The search covers 9 films that contain lead, looking for an ionisation energy of 4.50 eV give or take 0.08 eV. Each candidate is calculated in turn, with PBEsol in Quantum ESPRESSO.

Values of band gap for the candidates come from earlier calculations and are given below.

\begin{tabular}{lrrr}
\hline
candidate & crystal structure & film & band gap (eV) \\
\hline
Pb6SeS5(10-10) & P-3m1 & 7.3 Å & 0.902 \\
ZnPbPF(100) & P4/nmm & 5.9 Å & 0.772 \\
CdPbTeSe(11-20) & R3m & 8.5 Å & 0.842 \\
Sn2Pb3Se4S(11-20) & R3m & 4.2 Å & 1.284 \\
CdPb4Te4S(11-20) & R3m & 6.6 Å & 0.227 \\
CaPbF4(010) & P2\_1/m & 5.6 Å & 4.606 \\
Sn2Pb3Te3Se2(010) & Imm2 & 12.5 Å & 0.534 \\
PbSe(001) & rock salt & 12.3 Å & 0.841 \\
PbCl2(010) & Pnma & 9.0 Å & 3.484 \\
\hline
\end{tabular}

Earlier results suggest a rule for films that contain lead. Those with a larger band gap mostly show a higher ionisation energy, and the next candidate is picked accordingly.

First candidate: PbCl2(010). It gives 7.03 eV.

That is too high, so next comes a crystal with a smaller band gap: CdPb4Te4S(11-20), at 0.227 eV. It gives 4.53 eV.

That result meets the target of 4.50 eV, and the search stops after two runs.